Task: find the biaxial strain in the (11-20) plane at which the in-plane stress of WMoN2 (P-3m1) reaches -16.84 GPa, within 2.00 GPa. Calculations with PBEsol in Quantum ESPRESSO 7.5 answer this. Runs are possible only at -2, -1, +1 and +2 %.

The first run, at +1 %, gives 7.77 GPa.

Current value: too high. It is known that more stretching needs more tensile stress. Accordingly, -2 % comes next and gives -16.57 GPa.

That is within the tolerance of the target, so the search ends.